At what pressure does the lattice parameter b of AlCuAg (Imm2) come to 3.19 Å, within 0.01 Å? Calculations with PBEsol in VASP answer this. Values exist only at 0, 1.5, 3 and 6 GPa, with no intermediate settings.

The first run, at 0 GPa, gives 3.24 Å. The value so far is too high. Since pressure usually shortens the lattice parameters, the next run uses 1.5 GPa, which gives 3.23 Å. A straight line through the last two runs reaches the target at about 7.5 GPa, and the nearest available setting, 6 GPa, gives 3.19 Å. The result matches the target of 3.19 Å within the tolerance, so the search ends after three runs.